I ask at which biaxial strain in the (001) plane the in-plane stress of SrTi2PbO6 (P4/mmm) reaches 2.031 GPa, within 0.400 GPa, and answer it with r2SCAN calculations in VASP. Calculations can be done at -1, -0.5, +0.5 and +1 % and at no other settings.

I start at -1 % and obtain -3.881 GPa. Because more stretching needs more tensile stress, a value that is too low tells me which side to search. I choose +0.5 % and obtain 1.806 GPa. The result falls inside the tolerance, and I stop the search at this point.